The aim here is to find the strain along [110] under uniaxial stress at which the phonon-limited hole mobility at 300 K along the stress of Mg2Si (antifluorite) reaches 484 cm²/(V s) within 20 cm²/(V s), using PBEsol calculations in Quantum ESPRESSO. The mobility also draws on other calculations: HSE06 bands from VASP, and GGA electron–phonon couplings from Quantum ESPRESSO. Runs are available at -2.25, -1.5, -0.75 and 0 % and at no other settings, which means the setting in question can only be one of these.

The first run, at 0 %, gives 159 cm²/(V s).

With the first run placed at an extreme setting and its result too low, the remaining choices all lay on one side of it. The search therefore continued with -1.5 %, and the result there was 486 cm²/(V s).

Since the value is within the tolerance, the search ends at this run, having used two runs in total.